Using rVV10 in the unnamed code, runs at several settings of pressure are made until the density of ReSnSeS3 (P3m1) lies within 0.01 g/cm³ of 6.18 g/cm³. Only the following settings are available: 0, 0.5, 1 and 1.5 GPa.

Run one is made at 0 GPa and gives 6.02 g/cm³. Known from physics: pressure raises the density. With the current value too low, the search moves to 1 GPa and obtains 6.18 g/cm³. Here the result meets the target of 6.18 g/cm³ within the tolerance, and the search is finished.